**Finding the pressure at which ZnSnTe2 (R-3m) reaches a target volume per atom**

To find the pressure that gives ZnSnTe2 (R-3m) a volume per atom of 24.82 Å³ (within 0.08 Å³), I ran a series of PBEsol calculations in VASP. Only the following settings can be run: 0, 1, 2, 3 and 4 GPa.

Starting at 0 GPa, the calculation gives 26.48 Å³. The value so far is too high. Since pressure lowers the volume per atom, the next setting to try is 2 GPa, which gives 25.58 Å³. A linear estimate based on the last two runs suggests 3.7 GPa. The closest setting is 4 GPa, and the calculation there gives 24.83 Å³. That counts as a match for the target, and the search is finished after three runs.